This entry records a search for the pressure at which Os (hcp) attains a Fermi velocity of 7.75 ×10⁵ m/s to within 0.01 ×10⁵ m/s, using PBE in GPAW. Calculations for this entry are available only at 0, 2, 4 and 6 GPa.

Starting at 6 GPa, the calculation gives 7.89 ×10⁵ m/s. Too high at the extreme setting, so the next run moves inward. At 4 GPa the result is 7.84 ×10⁵ m/s. A straight line through the last two runs reaches the target at about 0.4 GPa. The nearest available setting is 0 GPa, which gives 7.75 ×10⁵ m/s. The value is close enough to the target of 7.75 ×10⁵ m/s, which ends the search after three runs.